A crystal with a lattice parameter a of 4.494 Å within 0.030 Å is sought among 13 crystals of space group Pmc2_1 that contain silicon. The calculations, performed one candidate at a time, employ PBE in the unnamed plane-wave code.

The table below lists the previously known mean atomic mass of each candidate.

| candidate | mean atomic mass (u) |
|---|---|
| TaPt2Si | 150 |
| TiPdSi2 | 53 |
| ZrHfSi2 | 81 |
| HfNbSi2 | 82 |
| Ni3IrSi4 | 60 |
| ZrWSi2 | 83 |
| Pt2SiSn | 134 |
| Pd2SiGe | 78 |
| NiPtSi2 | 77 |
| HfWSi2 | 105 |
| NiPtSiGe | 89 |
| TiWSi2 | 72 |
| Ni3PdSi4 | 49 |

Within crystals of space group Pmc2_1 that contain silicon, a higher mean atomic mass has mostly been found together with a larger lattice parameter a in previous results, and this observation informs which candidate is examined next.

Calculation of the lattice parameter a of NiPtSiGe, the first candidate, gives 3.524 Å. With the result too low, TaPt2Si is selected for its higher mean atomic mass (150 u). Its calculated value is 4.504 Å. Its result meets the target of 4.494 Å, so this is the crystal that was looked for.